A search was made for the biaxial strain in the (0001) plane at which the minimum direct gap of Si (P6_3/mmc) equals 1.069 eV to within 0.030 eV, using G0W0@PBE as implemented in ABINIT 10.8.3. The underlying structures are those obtained from an earlier relaxation with r2SCAN. Calculations are available only at 0, +1, +2 and +3 %, so the search is confined to these settings.

Starting at 0 %, the calculation gives 1.636 eV. With the first run placed at one end of the range of settings and its result too high, the remaining candidates all lay on one side, and the following run, at +1 %, gave 1.455 eV.

Drawing a straight line through the last two points suggests a setting of about +3.1 %. The calculation at +3 %, the nearest possible value, gives 1.090 eV. This lies within the tolerance, and the search ended there.